Goal: the strain along the line at right angles to a shortest lattice vector under uniaxial stress at which WSeS (single layer) has a band gap of 1.67 eV, within 0.01 eV. Calculations with PBEsol in VASP. Choice of setting is restricted to 0, +1, +2 and +3 %.

Start at +3 %, giving 1.57 eV. Value too low at the extreme setting of the first run. That leaves settings on one side only. Next: +2 %, giving 1.62 eV. A straight line through the last two results points to about +1.0 %. +1 % is the nearest setting and gives 1.67 eV. The target of 1.67 eV is met within tolerance, so the search stops here.

All runs above are tabulated here in order of execution.

| strain (%) | band gap (eV) |
|---|---|
| 3 | 1.57 |
| 2 | 1.62 |
| 1 | 1.67 |